## A target work function among films with (010) faces that contain tin

This search runs through 12 films with (010) faces that contain tin one by one. It stops at a work function of 4.03 eV, within 0.04 eV. All calculations use PBE in the unnamed plane-wave code. Each candidate has a mean nearest-neighbour distance from earlier calculations. These are listed below.

```
candidate         crystal structure                     film  mean nearest-neighbour distance (Å)
Si3Ge4SnPbC(010)                 Cm                    7.8 Å                               2.2734
Cu3AuSn4(010)                  C2/m                   10.7 Å                               2.6251
Ga4AuPtSn4(010)                   –  12 Å, Ga at the surface                               2.7401
Si2Ge3Sn2C(010)                  Cm                    3.9 Å                               2.2350
Si6Ge2SnC3(010)                  Cm                   16.2 Å                               2.0430
CuSn4(010)                     Ccce                    6.0 Å                               2.7610
SiGe2Sn3C6(010)                  Cm                    5.1 Å                               1.8879
HfSnO4(010)                    Cmmm                    3.5 Å                               2.0553
AuPdGe4Sn4(010)                   –  12 Å, Ge at the surface                               2.7506
NiAuSn8(010)                   C222                   17.5 Å                               2.7359
CoAgSn2(010)                 Pmn2_1                   13.8 Å                               2.6578
Na2CoSnO4(010)                 C2/m                    4.7 Å                               2.0550
```

The choice is guided by earlier results for films with (010) faces that contain tin. There, a larger mean nearest-neighbour distance usually means a smaller work function.

The first candidate is Si6Ge2SnC3(010). Its work function comes out at 4.74 eV. The result is too high. Next is Cu3AuSn4(010), with a larger mean nearest-neighbour distance (2.6251 Å). It gives 4.27 eV. The result exceeds the target. So the search moves to a larger mean nearest-neighbour distance, picking CuSn4(010) (2.7610 Å). The result is 3.77 eV. The linear estimate calls for a mean nearest-neighbour distance near 2.6903 Å. The closest remaining candidate is CoAgSn2(010), with 2.6578 Å. The result is 4.43 eV. A straight line through the last two results points to a mean nearest-neighbour distance of roughly 2.7203 Å. Among those left, NiAuSn8(010) is nearest with 2.7359 Å. Its result is 4.04 eV. The result matches 4.03 eV. This crystal is the answer.